### Matching a wanted ionisation energy within a set of films that contain sulfur

The aim is to find, among 10 films that contain sulfur, a crystal whose ionisation energy is 7.196 eV to within 0.050 eV. Candidates are calculated one after another using PBE0@PBE in GPAW. The geometries were not optimised in these runs but taken from relaxations performed with PBEsol.

For each candidate, the band gap has already been calculated. These values are as follows.

| candidate | crystal structure | film | band gap (eV) |
|---|---|---|---|
| LiGaS2(100) | Pna2_1 | 6.5 Å | 4.33 |
| Pb4TeSe2S(100) | C2/m | 14.2 Å | 2.09 |
| ZrS2(010) | P2_1/c | 12.7 Å | 2.39 |
| KLiZnS2(100) | I-4m2 | 3.9 Å | 4.42 |
| CsCSN(100) | Pnma | 7.9 Å | 5.80 |
| SnS(010) | Pnma | 4.0 Å | 2.53 |
| Mg2Zn2SeS3(11-20) | P3m1 | 9.8 Å | 4.30 |
| Zn3TeSeS(11-20) | P3m1 | 8.1 Å | 3.52 |
| Zn4SeS3(010) | Cm | 9.6 Å | 4.33 |
| Zn3SeS2(11-20) | P3m1 | 3.9 Å | 4.57 |

Previous calculations on films that contain sulfur show that a higher ionisation energy is mostly found together with a larger band gap. The next candidate is chosen with this in mind.

Calculation begins with Pb4TeSe2S(100), which gives 5.906 eV. The result is too low, so a crystal with a larger band gap is taken next: Mg2Zn2SeS3(11-20), with a band gap of 4.30 eV. It gives 7.036 eV. A linear estimate places the target at a band gap of about 4.61 eV. The closest remaining choice, Zn3SeS2(11-20) with 4.57 eV, returns 7.151 eV. This candidate satisfies the target within the tolerance, which completes the search after three runs.